# Adjustment of pressure to obtain a given volume per atom in AlInTe3 (P6_3/mmc)

Calculations with PBE+D3(BJ) in VASP are used to identify the pressure that brings the volume per atom of AlInTe3 (P6_3/mmc) to 28.884 Å³, within 0.100 Å³. Calculations can be performed only at the following settings: 0, 2, 4 and 6 GPa.

The search begins at 0 GPa, where the result is 31.057 Å³.

The result so far is too high. The relation that pressure lowers the volume per atom determines the side on which the search continues, and the calculation at 4 GPa yields 28.896 Å³.

The value falls within the accepted tolerance, which brings the search to an end after two runs.